This search covers 9 point defects in crystals that contain sulfur. The target change in volume per atom is -0.721 %, with a tolerance of 0.070 %. One candidate at a time is calculated with PBEsol, using VASP.

Earlier calculations give the distance to the site's neighbours of each candidate. The table lists them.

| candidate | crystal structure | defect | mean distance to neighbours (Å) |
|---|---|---|---|
| Zn3CdSeS3 | P3m1 | Al-doped, +3% biaxial strain in the (0001) plane, cell of 32 atoms | 2.343 |
| Zn2SeS | P-4m2 | P-doped, +2% biaxial strain in the (001) plane, cell of 32 atoms | 2.298 |
| Na3AuS2 | R-3c | Ni-doped, cell of 24 atoms | 2.089 |
| Ga2CuAsS2 | I-4m2 | Zn-doped, cell of 30 atoms | 2.370 |
| Mg2Hg2SeS3 | Fmm2 | Sb-doped, cell of 32 atoms | 2.737 |
| MgCdS2 | P4/mmm | P-doped, cell of 32 atoms | 2.631 |
| Fe2S3O12 | R-3 | Co-doped, cell of 34 atoms | 1.980 |
| Ga2TeSO | Imm2 | As-doped, cell of 30 atoms | 2.437 |
| Mg3ZnS4 | P-6m2 | Al-doped, cell of 32 atoms | 2.443 |

Among point defects in crystals that contain sulfur, a larger distance to the site's neighbours mostly goes with a larger change in volume per atom. Earlier results show this. We use it to choose the next candidate.

The search begins with Zn-doped Ga2CuAsS2, which gives -0.171 %. The value is too high. We therefore choose a crystal with a smaller distance to the site's neighbours. That crystal is P-doped Zn2SeS, with 2.298 Å. It gives -0.722 %. The value meets the target of -0.721 %. The search ends with this crystal.